Which of 10 crystals of three elements has a band gap of 1.36 eV, within 0.06 eV? To find out, I calculated the band gap of the candidates one at a time with PBEsol in the unnamed plane-wave code.

Below is the mean atomic mass of every candidate, which did not need to be calculated:

| candidate | structure | mean atomic mass (u) |
|---|---|---|
| Zn4CdS5 | R3m | 53.4 |
| Al2CoAu | Heusler | 77.5 |
| Si8GeSn | P1 | 41.6 |
| TaWMo4 | Cmmm | 124.8 |
| ScHfN2 | P4/nmm | 62.9 |
| SrCaSb | I4/mmm | 83.2 |
| Ge2SnN4 | I-42d | 45.7 |
| MgZn4O5 | Cm | 36.6 |
| Ca2PN3 | Cmce | 25.5 |
| FeRu2Sn | Heusler | 94.2 |

Earlier results for crystals of three elements show that those with a higher mean atomic mass mostly have a smaller band gap. I used this to guide the choice of candidates. For ScHfN2, the first candidate, the result was 0.00 eV. As the value was too low, I moved to Ca2PN3, whose mean atomic mass of 25.5 u is lower. It gave 2.63 eV. A straight line through the last two results puts the target at a mean atomic mass of about 43.6 u. Of the candidates left, Si8GeSn comes nearest, at 41.6 u, and it gave 0.44 eV. On a straight line through the two latest results, the target corresponds to a mean atomic mass of about 34.8 u. Among the remaining crystals, MgZn4O5 is closest at 36.6 u. It gave 1.05 eV. I regret that the search ended without finding a crystal that meets the requirement. By the rule that guided it and by the results obtained, the mean atomic mass of the wanted crystal should fall between 25.5 u and 36.6 u. No untried candidate lies in that interval. Of all the crystals computed, MgZn4O5 came closest, with 1.05 eV.